We look for a crystal with a gap between filled and empty levels of 0.363 eV, allowing 0.030 eV, among 13 point defects in crystals that contain hafnium. One candidate at a time is calculated with PBEsol in the unnamed plane-wave code. Previous calculations provide the distance to the site's neighbours of each candidate. They are listed in the table below.

| candidate | crystal structure | defect | mean distance to neighbours (Å) |
|---|---|---|---|
| HfSe2 | – | Cl-doped, sheet, cell of 48 atoms | 2.679 |
| HfSiSe | P4/nmm | Br-doped, −1% biaxial strain in the (001) plane, cell of 48 atoms | 2.760 |
| HfTiSe4 | – | Sb-doped, sheet, cell of 36 atoms | 2.734 |
| BaHfN2 | P4/nmm | P-doped, cell of 32 atoms | 2.412 |
| HfCu2Se3 | C2/m | I-doped, cell of 24 atoms | 2.881 |
| ZrHfSi2O8 | Cm | 25% V | 1.941 |
| Hf2SiGeO8 | I-4m2 | 3.12% N | 1.723 |
| Hf2TiVO8 | Pm | F-doped, cell of 24 atoms | 1.952 |
| ThHfSi2O8 | I-4m2 | F-doped, cell of 36 atoms | 1.621 |
| HfTi3O8 | Cm | N-doped, cell of 36 atoms | 2.011 |
| HfSiO4 | I4_1/amd | Au-doped, cell of 48 atoms | 2.275 |
| ZrHfTi2Se8 | Pmm2 | Nb-doped, cell of 24 atoms | 2.605 |
| HfSn3O8 | C222 | V-doped, cell of 48 atoms | 1.956 |

Earlier data on point defects in crystals that contain hafnium show a tendency that helps here. Those with a larger distance to the site's neighbours mostly have a smaller gap between filled and empty levels, and the next candidate is chosen accordingly.

The first candidate is Sb-doped HfTiSe4, with a gap between filled and empty levels of 0.000 eV. Because this is too low, we try Au-doped HfSiO4, which has a smaller distance to the site's neighbours (2.275 Å), and obtain 0.050 eV. The result falls short, and the next choice is ZrHfSi2O8 with 25% V, whose distance to the site's neighbours of 1.941 Å is smaller. It yields 0.442 eV. The last two points, on a straight line, reach the target at a distance to the site's neighbours near 2.008 Å. The nearest candidate still untried is N-doped HfTi3O8 (2.011 Å), which gives 0.356 eV. This crystal meets the target of 0.363 eV, and the search stops after four runs.